## Screening of iodine-doped crystals for a target substitution energy

The question addressed was which of 9 iodine-doped crystals attains a substitution energy of 1.61 eV, within 0.09 eV. The substitution energy was calculated successively for single candidates, using r2SCAN+D3(BJ) with the unnamed plane-wave code.

For each candidate, the distance to the site's neighbours was determined in earlier calculations. These values are listed in the following table.

```
candidate	crystal structure	defect	mean distance to neighbours (Å)
BiSb3Te6	P1	I-doped, cell of 30 atoms	3.337
SnSeS	P2/m	I-doped, cell of 24 atoms	3.037
Mo3TeSeS4	Cm	I-doped, cell of 45 atoms	2.723
V2Se	P4/nmm	I-doped, cell of 24 atoms	2.789
HfSeS	P-3m1	I-doped, cell of 48 atoms	2.933
SiTe2	CdI2 type	I-doped, cell of 54 atoms	2.988
Bi3Se4	R-3m	I-doped, cell of 28 atoms	3.273
MoS2	R3m	I-doped, cell of 48 atoms	2.774
GaInTeSe	R3m	I-doped, cell of 28 atoms	2.836
```

Since, for iodine-doped crystals, a larger distance to the site's neighbours has mostly been accompanied by a lower substitution energy in earlier results, candidates are chosen with this in view.

A first calculation for I-doped SnSeS gave 0.27 eV. The value falls short of the target. Accordingly, I-doped MoS2, whose distance to the site's neighbours is smaller at 2.774 Å, was calculated next and yielded 2.36 eV. Drawing a straight line through the previous two results pointed to a distance to the site's neighbours of about 2.868 Å. Among those left, I-doped GaInTeSe (2.836 Å) was closest. Its result was 1.07 eV. A linear estimate from the last two results placed the target at a distance to the site's neighbours of about 2.810 Å. The nearest candidate left was I-doped V2Se (2.789 Å), which gave 1.67 eV. The target of 1.61 eV is thus met within the tolerance, and the search is concluded after four runs.